The task is to find, among 10 crystals of space group P4/mmm, one whose volume per atom is 13.360 Å³ to within 0.200 Å³. Each candidate is calculated in turn with PET-OMat-S in UPET 0.3.1. We do know one thing in advance: the mean atomic mass of each candidate, listed below.

\begin{tabular}{lr}
\hline
candidate & mean atomic mass (u) \\
\hline
VMoN2 & 43.7 \\
K2WSnO6 & 47.7 \\
LaTiSO2 & 50.2 \\
Cs2TlAuI6 & 142.9 \\
CoCu6Pt & 79.4 \\
FeNi7Pt6 & 116.9 \\
CoSi2 & 38.4 \\
Ga2RhRu & 85.9 \\
Pd2SiGe & 78.4 \\
TaMo3 & 117.2 \\
\hline
\end{tabular}

Earlier results for crystals of space group P4/mmm show that those with a higher mean atomic mass mostly have a larger volume per atom. We use this to guide the choice.

1. The first candidate is Pd2SiGe, and its volume per atom comes out as 15.377 Å³.
2. That is too high, so we turn to a crystal with a lower mean atomic mass: LaTiSO2, with 50.2 u. It gives 15.376 Å³.
3. To bring the result down, we pick a crystal with a lower mean atomic mass, namely VMoN2 at 43.7 u. The calculation gives 9.513 Å³.
4. A straight line through the last two results puts the target at a mean atomic mass of about 48.0 u. Of the candidates left, K2WSnO6 comes nearest, with 47.7 u, and it gives 13.466 Å³.

This result agrees with 13.360 Å³ within the tolerance, and the search ends with this crystal after four runs.